Finding the pressure that gives InTe (rock salt) a target bulk modulus

The target here is a bulk modulus of 76.3 GPa for InTe (rock salt), accepted within 1.0 GPa. Runs at different values of the pressure are calculated with PBEsol in VASP until one meets it. Calculations are possible at 0, 1.5, 3 and 6 GPa. Settings in between these values are not covered.

Starting at 0 GPa, the calculation returns 48.6 GPa. Because the first run was made at an extreme setting and came out too low, every remaining choice lies on one side of it. The workflow therefore moves to 3 GPa, and this run returns 63.5 GPa.

A straight line through the last two runs reaches the target at about 5.6 GPa. The nearest available setting is 6 GPa, which gives 76.9 GPa. That is close enough to the target of 76.3 GPa, and the search stops after three runs.